Among 9 crystals of space group I-42m that contain oxygen, we look for one with a band gap of 3.1 eV ± 0.1 eV. Candidates are calculated one by one with PBEsol in FLEUR MaX-R8.1. Structures had been relaxed with PBE before these calculations.

The table lists the known mean atomic mass of each candidate.

```
candidate  mean atomic mass (u)
Hf3TiO8                    59.3
LaAl2BiO6                  49.8
MgZn3O4                    35.6
TiSn3O8                    44.3
LaYAl2O6                   37.8
NaScHf2O6                  52.1
LuScAl2O6                  37.0
LaLuAl2O6                  46.4
SrTiAl2O6                  28.5
```

In earlier results for crystals of space group I-42m that contain oxygen, mean atomic masses and band gaps mostly rise together. A higher mean atomic mass thus suggests a larger band gap.

For LaAl2BiO6, the first candidate, the band gap is 2.5 eV. Since the value is too low, the next candidate has a higher mean atomic mass: NaScHf2O6, with 52.1 u. Result: 3.1 eV. The search is over: this is the crystal sought. Total: two runs.